The task is to find which of 11 crystals of space group C2/m has a density of 5.693 g/cm³, within 0.200 g/cm³. The density is calculated for one candidate at a time with PW91 in SIESTA. The following table gives the known mean atomic mass of each candidate.

```
candidate   mean atomic mass (u)
BaMoP2O8                   35.27
LiNbO3                     29.57
ZrAl5C6                    24.85
BaMoAs2O8                  42.59
Cu2AgIr                   106.80
Sn8Se5S3                   90.04
Pb8Se5S3                  134.29
Ge8Se5S3                   67.00
Al2NiRh                    53.89
Sr3CdFe2O6                 48.58
Lu2O3                      79.59
```

For crystals of space group C2/m, previous results indicate that the density is mostly higher when the mean atomic mass is higher. This is used to order the candidates.

The search began with Cu2AgIr. Its density came out as 12.402 g/cm³. As the value is too high, the search moved to a lower mean atomic mass, choosing ZrAl5C6 (24.85 u). The calculation gave 3.904 g/cm³. The straight line through the two latest results met the target at a mean atomic mass of about 42.10 u, and BaMoAs2O8, at 42.59 u, was the nearest candidate left. It gave 4.529 g/cm³. Drawing a straight line through the previous two results pointed to a mean atomic mass of about 75.63 u. Among those left, Lu2O3 (79.59 u) was closest. Its result was 10.003 g/cm³. A linear estimate from the last two results placed the target at a mean atomic mass of about 50.46 u. The nearest candidate left was Sr3CdFe2O6 (48.58 u), which gave 5.557 g/cm³. This identifies the crystal in question, and no further candidates were examined.